Which of 10 crystals that contain gallium has a band gap of 0.81 eV, to within 0.10 eV? I answer it with r2SCAN in the unnamed code, one candidate after another. Here is the known mean atomic mass of every candidate.

```
candidate	structure	mean atomic mass (u)
GaAg9Sn2	P-3m1	106
Al3GaO6	R-3	25
Ga3InAs4	Amm2	78
InGaZnO4	R3m	45
Ga7Sb2As2P3	R3m	70
Sc2GaN3	P-6m2	34
GaCuS2	R-3m	49
ScGa3O6	Cm	35
Ga4Co6GeSn3	C2	76
ZnGaCuSe3	Cm	73
```

I let earlier results for crystals that contain gallium guide the choice. In those, the band gap is mostly smaller where the mean atomic mass is higher.

The first candidate is ZnGaCuSe3, with a band gap of 0.43 eV.

That is too low, so I take a crystal with a lower mean atomic mass next: Ga7Sb2As2P3, whose mean atomic mass is 70 u. It gives 0.00 eV.

The value for Ga7Sb2As2P3 moves away from the target, which shows that the mean atomic mass is not the whole story. Since the result lies below the target, I pick GaCuS2, whose mean atomic mass is lower at 49 u. It gives 0.82 eV.

This lies within the tolerance, so the search ends with this crystal after three runs.